The aim is to find, among 9 films with (010) faces, one with an ionisation energy of 5.676 eV, within 0.100 eV. Candidates are calculated one by one with PBE in VASP 6.6.1.

Earlier calculations give the band gap of each candidate:

| candidate | crystal structure | film | band gap (eV) |
|---|---|---|---|
| Al2GaSbAs2(010) | – | 12 Å, Sb at the surface | 0.581 |
| Pb5SeS4(010) | C2/m | 6.4 Å | 0.173 |
| Al3SbAs2(010) | Imm2 | 12.5 Å | 0.606 |
| Al5Ga5In5As9P6(010) | – | 10 Å, P at the surface | 0.827 |
| TiSnO4(010) | Cmmm | 13.4 Å | 1.770 |
| TiZnO3(010) | Pna2_1 | 7.6 Å | 2.898 |
| BaAg2SnSe4(010) | I222 | 7.7 Å | 1.547 |
| ZrTiN2O(010) | Cc | 5.4 Å | 1.843 |
| HfSnO4(010) | P2_1/m | 7.0 Å | 2.804 |

For films with (010) faces, earlier results link a larger band gap to a higher ionisation energy in most cases, which helps pick the next candidate.

The first candidate is Al5Ga5In5As9P6(010), with an ionisation energy of 5.097 eV.

That is too low, so the next candidate has a larger band gap: BaAg2SnSe4(010), at 1.547 eV. It gives 5.638 eV.

This crystal meets the target of 5.676 eV, and the search ends after two runs.